Searching over pressure for a target lattice parameter c in TlAuPd2 (P4_2/mmc)

I looked for the pressure at which TlAuPd2 (P4_2/mmc) has a lattice parameter c of 6.1122 Å, allowing 0.0020 Å either way, and used PBEsol in SIESTA for every run. The settings are limited to 0, 2, 4 and 6 GPa, so any run has to use one of them.

At 0 GPa, the first run gave 6.1248 Å. The value so far is too high. Since pressure usually shortens the lattice parameters, I moved to 2 GPa, which gave 6.1116 Å. Since this lies within the tolerance, no further runs were needed. The search took two runs in total.